At which thickness of a film with (11-20) faces does the electron affinity of Zn3HgS4 (P3m1) reach 4.284 eV, within 0.030 eV? Calculations with LDA in CP2K 2026.2 are used to find out. The structures used here had been relaxed beforehand with a different method, HSE06. The available settings are limited to 3.9, 5.8, 7.7 and 9.6 Å.

The search opens with a run at 3.9 Å. The result is 3.738 eV. Run one used an extreme setting, and its value was too low. That leaves settings on one side only, and 7.7 Å comes next, giving 4.297 eV. Close enough to 4.284 eV, so no further runs are needed.